A target ionisation energy among films that contain gallium

The task: find one of 12 films that contain gallium whose ionisation energy is 5.6 eV, within 0.1 eV. We calculate candidates one by one with PBEsol in GPAW 26.7.0.

The table below shows the mean nearest-neighbour distance for each candidate, taken from earlier calculations.

| candidate | crystal structure | film | mean nearest-neighbour distance (Å) |
|---|---|---|---|
| Ga2InSbAs2(11-20) | P3m1 | 8.4 Å | 2.51 |
| Al2GaSb2As(100) | Imm2 | 6.4 Å | 2.52 |
| GaCuTeS(11-20) | R3m | 7.9 Å | 2.33 |
| Al2GaAs3(11-20) | P3m1 | 8.0 Å | 2.44 |
| LiGaS2(10-10) | P-3m1 | 18.3 Å | 2.47 |
| Al2Ga2InAs5(11-20) | R3m | 6.1 Å | 2.47 |
| BaGa2As2(010) | P2_1/c | 9.9 Å | 2.57 |
| Ga2S3(010) | Cc | 12.8 Å | 2.26 |
| GaAuTe2(11-20) | R3m | 6.7 Å | 2.61 |
| GaInSeS(100) | Pmn2_1 | 3.9 Å | 2.47 |
| Li2Ga2Se3S(010) | Cm | 7.9 Å | 2.35 |
| Ga2InSb3(11-20) | P3m1 | 6.6 Å | 2.67 |

Among films that contain gallium, a larger mean nearest-neighbour distance mostly goes with a lower ionisation energy, as earlier results show. This guides our next pick. Candidate one is Al2GaAs3(11-20). The calculation gives 5.3 eV. Below the target. Next comes Li2Ga2Se3S(010), with a smaller mean nearest-neighbour distance of 2.35 Å. It gives 5.6 eV. This is within the tolerance of the target, and the search stops after two runs.